The question in this part is which of 13 crystals of two elements has a density of 6.40 g/cm³, within 0.30 g/cm³, where the density is calculated for one candidate at a time with PBE in VASP.

Each candidate is listed below together with its mean atomic mass, which was known in advance.

| candidate | structure | mean atomic mass (u) |
|---|---|---|
| PdCl4 | C2 | 50 |
| Ru2Sb | I4/mmm | 108 |
| RuSi3 | Fm-3m | 46 |
| Cd2Se5 | I4/m | 89 |
| Ge5Sn | P-3m1 | 80 |
| GaSn3 | I4/mmm | 106 |
| Ir5Ru | P-3m1 | 177 |
| TlH2 | P4_2/nmc | 69 |
| Sn3H2 | R-3c | 72 |
| B3N2 | Pm-3m | 12 |
| Li3H2 | R32 | 5 |
| Si5Ge7 | P1 | 54 |
| SnAs2 | F-43m | 90 |

The choice of candidates was guided by earlier results for crystals of two elements, which show that those with a higher mean atomic mass mostly have a higher density as well.

Starting with B3N2, the density comes out as 2.67 g/cm³.

As this is too low, a crystal with a higher mean atomic mass was needed, so RuSi3 (mean atomic mass of 46 u) came next and gave 5.64 g/cm³.

According to a straight line through the last two results, a mean atomic mass of about 55 u should meet the target. The closest of the remaining crystals is Si5Ge7, with 54 u, which gives 4.04 g/cm³.

Contrary to the rule of thumb, the result for Si5Ge7 went away from the target, showing that the mean atomic mass is not all that counts, and so the search carries on. Because the last result is too low, Sn3H2 was taken next, as its mean atomic mass of 72 u is higher, and the calculation gives 5.99 g/cm³.

Drawing a straight line through the last two results, the target would be reached at a mean atomic mass of about 76 u, so the nearest remaining candidate, Ge5Sn (80 u), was calculated next and gives 6.25 g/cm³.

As this falls within the allowed deviation from 6.40 g/cm³, this crystal is the one that was sought, and the search stopped here.